Of 15 point defects in crystals that contain oxygen, one was sought with a change in volume per atom of 1.12 %, within 0.20 %. The change in volume per atom was calculated candidate by candidate, using HSE06 in the unnamed plane-wave code. Known from previous calculations, the distance to the site's neighbours of the candidates was as follows.

| candidate | crystal structure | defect | mean distance to neighbours (Å) |
|---|---|---|---|
| Bi2SeO2 | I4/mmm | 10% Ga | 1.891 |
| YCuO2 | R-3m | P-doped, cell of 52 atoms | 2.009 |
| Ca2SnO4 | Pbam | Pb-doped, cell of 28 atoms | 2.184 |
| AlAgO2 | P6_3/mmc | 25% As | 2.110 |
| CoPtO2 | R-3m | Ni-doped, cell of 28 atoms | 1.980 |
| ZnO | wurtzite | Se-doped, cell of 36 atoms | 2.238 |
| LiH3C3N3ClO3 | R3m | S-doped, cell of 56 atoms | 2.097 |
| Ba3SiO5 | I4/mcm | Ge-doped, cell of 72 atoms | 1.752 |
| BeO | P4_2/mnm | Sb-doped, cell of 64 atoms | 2.179 |
| Ba3SrTa2O9 | P6_3/m | Cl-doped, cell of 30 atoms | 3.065 |
| Bi2TeO2 | I4/mmm | 5.56% Sb | 2.112 |
| HfO2 | P4_2/nmc | 6.25% Co | 1.802 |
| ZrO2 | P2_1/c | Ge-doped, cell of 24 atoms | 2.354 |
| LaBi2IO4 | P4/mmm | Mg-doped, cell of 32 atoms | 2.073 |
| WO3 | P4/ncc | Te-doped, cell of 32 atoms | 1.881 |

The next candidate was chosen using earlier results for point defects in crystals that contain oxygen, in which a larger distance to the site's neighbours mostly came with a larger change in volume per atom.

The first crystal calculated was Sb-doped BeO, with a result of 4.55 %. Too high, so a crystal with a smaller distance to the site's neighbours was taken next: Ge-doped Ba3SiO5 (distance to the site's neighbours 1.752 Å). It gave 0.50 %. Linear estimate from the last two results: target at a distance to the site's neighbours of about 1.817 Å. Closest remaining candidate was HfO2 with 6.25% Co (1.802 Å). Result: 0.81 %. To bring the value up toward the target, a larger distance to the site's neighbours was tried: Te-doped WO3, at 1.881 Å, which gave -2.14 %. Against the rule of thumb, the value for Te-doped WO3 moved further from the target. So the distance to the site's neighbours was not the only factor, and the search continued. Since the value was too low, the next candidate needed a larger distance to the site's neighbours. AlAgO2 with 25% As, at 2.110 Å, was run and gave 6.31 %. A straight line through the last two results put the target at a distance to the site's neighbours of about 1.969 Å. Of those left, Ni-doped CoPtO2 came nearest (1.980 Å) and gave 1.00 %. The value fell within the tolerance, so the search ended with this crystal.